# Identifying a crystal with a specified elastic constant C12 among crystals that contain vanadium

The aim of this search is to find which of 16 crystals that contain vanadium has an elastic constant C12 of 143.86 GPa, within 8.00 GPa. The elastic constant C12 is calculated for one candidate at a time with SevenNet-0 in SevenNet.

The formation energy of each candidate is known from earlier calculations and is listed below.

```
candidate,structure,formation energy (eV/atom)
V6CN2,P312,-0.847
HfVMnOs,F-43m,-0.284
V2AlCu,P3m1,-0.040
VWN2,P-3m1,-0.720
VSi,rock salt,-0.031
HfVIr6,Fm-3m,-0.587
V4CoRu,P4/mmm,0.210
VFe2Sn,Heusler,-0.056
Ta3V2N5,P-6m2,-0.961
NbVCN,P3m1,-0.551
NbVZn6,P4/mmm,-0.100
ZrVN2,P-6m2,-1.216
SrVBi2,I4/mmm,-0.242
Ta2VCN2,P3m1,-0.700
ZrHfVN3,P3m1,-1.460
V3Sb7,Im-3m,-0.061
```

Earlier results for crystals that contain vanadium show that those with a higher formation energy mostly have a lower elastic constant C12, and this guides the choice of candidates.

The first candidate is NbVZn6, whose elastic constant C12 comes out as 106.07 GPa.

Because the result is too low, a candidate with a lower formation energy followed, namely HfVMnOs with −0.284 eV/atom. The calculated value is 151.66 GPa.

This identifies the crystal sought, and no further candidates need to be examined.